### Band gap of Sr2HfSnO6 (I4/m) as a function of biaxial strain in the (001) plane

At what biaxial strain in the (001) plane does the band gap of Sr2HfSnO6 (I4/m) reach 4.166 eV, within 0.020 eV? Calculations with PBEsol in GPAW answer this. For this search, the available settings are -3, -2, -1 and 0 %. Values in between cannot be calculated.

The first run, at -1 %, gives 4.314 eV. That is too high. One run does not show which way to go. So a second run follows at -2 %. It gives 4.465 eV. The linear estimate from the last two runs is 0.0 %. Nearest to that is 0 %, which gives 4.159 eV. That is close enough to 4.166 eV. The search stops after three runs.